### Target elastic constant C12 in crystals that contain magnesium

Goal: find, among 14 crystals that contain magnesium, a crystal whose elastic constant C12 is within 4.00 GPa of 119.40 GPa. The elastic constant C12 of each candidate is calculated separately with MACE-MPA-0+D3(BJ) in MACE 0.3.16. For each candidate, the volume per atom is known from earlier calculations:

\begin{tabular}{lrr}
\hline
candidate & structure & volume per atom (Å³) \\
\hline
Mg3ZnSi2Sn2O12 & R3 & 10.2 \\
Mg2ZnTe2S & P3m1 & 28.5 \\
MgSn5O6 & P4mm & 17.9 \\
MgZn4Cd3O8 & P3m1 & 13.7 \\
MgTiO3 & cubic perovskite & 11.2 \\
MgZn5O6 & P31m & 12.1 \\
MgZn5O6 & R3 & 12.1 \\
Mg2SiSnO6 & R3 & 10.1 \\
Mg4NbAlO8 & I-4 & 12.8 \\
Mg2TiGeO6 & R3 & 10.1 \\
MgSn3O4 & I4mm & 17.6 \\
Mg2Zn4Te3Se3 & P3m1 & 26.8 \\
MgZnIn4O8 & F-43m & 12.9 \\
CaMg2Sb2 & P-3m1 & 27.5 \\
\hline
\end{tabular}

Earlier results show a trend for crystals that contain magnesium. Those whose volume per atom is larger mostly have a lower elastic constant C12, and this guides the selection.

The search begins with Mg2SiSnO6, which gives 129.50 GPa.

The result exceeds the target. Moving to a larger volume per atom, we take MgZn5O6 (R3) (12.1 Å³), which gives 120.00 GPa.

This value matches the target of 119.40 GPa within the tolerance, so the search ends with this crystal.